Which biaxial strain in the (001) plane brings InAlN2 (Pmn2_1) to the wanted density?

The task is to find the biaxial strain in the (001) plane that brings the density of InAlN2 (Pmn2_1) to 5.444 g/cm³, within 0.020 g/cm³. Calculations with PET-MAD-S 1.6 in UPET 0.3.1 answer it. At present the workflow accepts just the settings -3, -1.5, 0, +1.5 and +3 %.

At 0 %, the first calculation yields 5.540 g/cm³.

The result so far is too high. Since stretching a crystal usually lowers its density, the search moves to +3 %, which gives 5.358 g/cm³.

A linear estimate from the last two runs puts the target near +1.6 %. We run the nearest available setting, +1.5 %, and get 5.443 g/cm³.

This falls within the tolerance, which completes the search in three runs.